Goal: find which of 10 crystals of space group I-4m2 comes to a bulk modulus of 159.48 GPa, within 6.00 GPa. I ran SevenNet-0 in SevenNet 0.13.0, one candidate after another.

Earlier calculations already give the mean nearest-neighbour distance for all candidates. Here they are:

| candidate | mean nearest-neighbour distance (Å) |
|---|---|
| Zn3Te2Se | 2.5954 |
| TaVBi2O8 | 1.9057 |
| LiFeSnO4 | 2.0591 |
| ZrGeO4 | 1.9546 |
| ZrCoNiSi2 | 2.3855 |
| SrMnNiAs2 | 2.5673 |
| Hf2SiSnO8 | 1.8527 |
| Zr2SiGeO8 | 1.7795 |
| LuMnCoSi2 | 2.4408 |
| HfCoNiSi2 | 2.3770 |

In earlier results for crystals of space group I-4m2, the bulk modulus is mostly lower when the mean nearest-neighbour distance is larger. This trend guides the choice.

I started with SrMnNiAs2, which gives 52.88 GPa. Too low. I moved to ZrGeO4, whose mean nearest-neighbour distance is smaller at 1.9546 Å, and got 163.25 GPa. This is the crystal I was looking for, so the search ends here.